**Matching a required formation energy within crystals that contain titanium**

There are 11 crystals that contain titanium to choose from, and the goal is a formation energy of -3.065 eV/atom within 0.100 eV/atom. Candidates are calculated in turn with LDA in VASP.

Here is the mean nearest-neighbour distance of each candidate, taken from earlier calculations:

| candidate | structure | mean nearest-neighbour distance (Å) |
|---|---|---|
| TiRu | CsCl type | 2.6187 |
| TiTaSi2 | Cmmm | 2.5409 |
| KBaTi2O6 | P4/mmm | 2.1084 |
| ZrTi3O8 | P2/m | 1.9525 |
| HfTi2Pb3O9 | Cm | 2.0141 |
| Ti2NbAl10W3 | P4mm | 2.7023 |
| HfTi2Fe | P4/mmm | 2.6182 |
| TiVO4 | I-4m2 | 1.8951 |
| ZrHfTi2Si4 | Pm | 2.5045 |
| TiMoTeS3 | P3m1 | 2.4468 |
| SrTiO3 | P4mm | 2.0750 |

For crystals that contain titanium, earlier results link a larger mean nearest-neighbour distance to a higher formation energy in most cases. This is used to pick the next candidate.

First up is Ti2NbAl10W3. Its formation energy comes out at -0.237 eV/atom. Too high. The next candidate is SrTiO3, whose mean nearest-neighbour distance is smaller at 2.0750 Å, and it gives -3.586 eV/atom. A straight line through the last two results puts the target at a mean nearest-neighbour distance of about 2.1726 Å. Of the remaining candidates, KBaTi2O6 comes closest with 2.1084 Å, and it gives -3.090 eV/atom. That matches the target within the tolerance, so the search stops with this crystal.